Target: a band gap of 3.3 eV, within 0.1 eV. Candidates: 14 crystals that contain nitrogen. Method: LDA in the unnamed plane-wave code, one calculation at a time.

From earlier calculations, the mean nearest-neighbour distance is known for every candidate. It is listed below.

```
candidate   structure  mean nearest-neighbour distance (Å)
BN               Fmm2                               1.4366
NaNO3            R-3c                               1.4580
ScGa2N3          P3m1                               1.9587
NbWCN            Pmm2                               2.1710
InBN2           P-3m1                               1.5890
Ge3N4            P31c                               1.8205
HfN         rock salt                               2.2340
ScAl3Ga2N6       C2/m                               2.0189
BN                R3m                               1.4369
GaN          P4_2/mnm                               1.8986
W3MoN4         Pmn2_1                               2.1498
NbN             P-62m                               2.0644
Ti6C5N           C2/m                               2.1189
MgGeN2            R3m                               1.8601
```

The choice rests on earlier results for crystals that contain nitrogen. In these, the band gap mostly falls as the mean nearest-neighbour distance rises.

For GaN, the first candidate, the calculation gives 2.1 eV. The last result is too low. So a crystal with a smaller mean nearest-neighbour distance is next: InBN2, with 1.5890 Å. It gives 0.0 eV. The result for InBN2 moved away from the target. This goes against the rule of thumb. So the mean nearest-neighbour distance is not all that counts. The search goes on. Since the result is too low, the next candidate has a smaller mean nearest-neighbour distance. This is BN (Fmm2), with 1.4366 Å. Its result: 3.3 eV. That is close enough to 3.3 eV. This crystal is the answer.